The aim is to find, among 14 crystals of three elements, one with a formation energy of -3.03 eV/atom within 0.10 eV/atom. Candidates are calculated one after the other with SevenNet-0 in SevenNet. The known mean atomic mass of the candidates is as follows.

| candidate | mean atomic mass (u) |
|---|---|
| Fe5Ni4Pt (P4/mmm) | 70.9 |
| W2MoSi6 (C2/m) | 70.2 |
| TiSnF6 (Fm-3m) | 35.1 |
| Ta3WMo2 (Amm2) | 153.1 |
| Al2SbAs (P3m1) | 62.7 |
| HfNbO4 (P2_1/c) | 55.9 |
| TaInO2 (P-6m2) | 81.9 |
| SrPb2F6 (P-3m1) | 68.4 |
| BaAg2Se2 (P-3m1) | 102.2 |
| MnCdTe2 (P3m1) | 105.6 |
| Sn3Te2Se (P-3m1) | 115.1 |
| TiWN2 (P-3m1) | 64.9 |
| HfGeO4 (Pnc2) | 52.5 |
| TaCo2Rh (P4/mmm) | 100.4 |

Since earlier results for crystals of three elements mostly pair a higher mean atomic mass with a higher formation energy, the candidates are chosen accordingly.

The search begins with MnCdTe2. Its formation energy is -0.30 eV/atom.

Being above the target, this calls for a lower mean atomic mass. HfGeO4, at 52.5 u, gives -2.57 eV/atom.

A straight line through the last two results puts the target at a mean atomic mass of about 41.7 u. Of the remaining candidates, TiSnF6 comes nearest (35.1 u) and gives -2.95 eV/atom.

This result lies within the tolerance, so this crystal is the one looked for.